## A screen of crystals of space group C2/m for a given formation energy

The aim is to find, among 10 crystals of space group C2/m, one with a formation energy of -2.34 eV/atom (tolerance 0.09 eV/atom). Candidates are calculated one by one using PBEsol in VASP. For reference, the mean atomic mass of every candidate is given below.

```
candidate   mean atomic mass (u)
Ag4TeSe2S3                  81.3
La4AlAgSn2                 116.0
Sr4RhSbO8                   50.2
TiNi4W                      77.7
ScGaIn4N6                   54.8
WSn2O5                      62.7
Al3InO6                     29.2
Zr6P5C                      59.5
W2SiGeO8                    49.7
CuSn3                      104.9
```

Earlier work on crystals of space group C2/m suggests that their mean atomic masses and formation energies mostly rise together, a higher mean atomic mass going with a higher formation energy. That guided the selection here.

1. Ag4TeSe2S3 is calculated first and gives -0.03 eV/atom.
2. With the result too high, the next choice is Al3InO6, which has a lower mean atomic mass (29.2 u). The calculation gives -2.65 eV/atom.
3. The value is below the target, so Sr4RhSbO8 is chosen for its higher mean atomic mass of 50.2 u. Its result is -2.28 eV/atom.

That matches -2.34 eV/atom closely enough, so the search stops after three runs.